The question was which of 11 crystals of space group P-4m2 had a minimum optical phonon frequency of 51.41 cm⁻¹, within 5.00 cm⁻¹. We calculated the minimum optical phonon frequency one candidate at a time, with PBEsol in VASP. Here is the bulk modulus for each candidate, as known from earlier calculations.

| candidate | bulk modulus (GPa) |
|---|---|
| In3AgP2Te2 | 54.3 |
| In3AuP2Te2 | 57.4 |
| YGaN2 | 136.9 |
| GaIn3As4 | 58.4 |
| Ga3InN4 | 172.2 |
| In3CuP2Te2 | 57.7 |
| LiAgGeN2 | 113.9 |
| Zr2SiGeS2 | 137.4 |
| GeSnPb2 | 37.9 |
| Al2SbAs | 61.7 |
| GaIn3N4 | 145.5 |

We relied on a trend from earlier results for crystals of space group P-4m2: a higher bulk modulus mostly came with a higher minimum optical phonon frequency.

The first candidate was YGaN2, and its minimum optical phonon frequency came out as 161.31 cm⁻¹. To bring the value down, the next pick had a lower bulk modulus. It was GeSnPb2, whose bulk modulus was 37.9 GPa, and the result was 20.50 cm⁻¹. We drew a straight line through the last two points, which hit the target at a bulk modulus of about 59.6 GPa. The closest remaining candidate was GaIn3As4 (58.4 GPa), and it came out at 47.91 cm⁻¹. So this was the crystal we had been looking for.